A screen of crystals that contain titanium for a chosen bulk modulus

Among 17 crystals that contain titanium, the workflow searches for one with a bulk modulus of 232.64 GPa within 6.00 GPa. The bulk modulus is obtained from PET-OMAD-S calculations in UPET, one candidate at a time.

Earlier calculations provide the formation energy for every candidate, as shown in the following table.

| candidate | formation energy (eV/atom) |
|---|---|
| Ti2NbVSi8 (C222) | −0.642 |
| Ti2TaAl5 (P4/mmm) | −0.341 |
| Ti2TaNbAl4 (I4/mmm) | −0.326 |
| TiSiC2 (P-4m2) | −0.044 |
| Ti4V3N7 (C2/m) | −1.631 |
| Hf3Ti2TaN6 (C2/m) | −1.798 |
| Ti2W2CN (Imm2) | −0.680 |
| Zr2Ti2SiGe (C2/m) | −0.739 |
| HfTi2N3 (I4/mmm) | −1.936 |
| TiNbSi2 (Cmmm) | −0.498 |
| TiTa2Si6 (C222) | −0.614 |
| HfTiN (Pmn2_1) | −1.410 |
| Zr2Ti2C3N (R-3m) | −1.156 |
| TiVMo (Imma) | 0.260 |
| Ti4Ta3VC8 (C2/m) | −0.840 |
| Zr2TiB6 (R-3m) | −1.065 |
| Ti2WMoSi4 (Pmm2) | −0.422 |

The choice of candidates is guided by earlier results for crystals that contain titanium: there, a higher formation energy mostly comes with a lower bulk modulus.

Starting with Ti2WMoSi4, the calculated bulk modulus is 176.91 GPa.

To bring the value up, the next candidate should have a lower formation energy. The choice is Zr2TiB6, at −1.065 eV/atom, which gives 227.94 GPa.

The search is complete after two runs, because this crystal matches the target within the tolerance.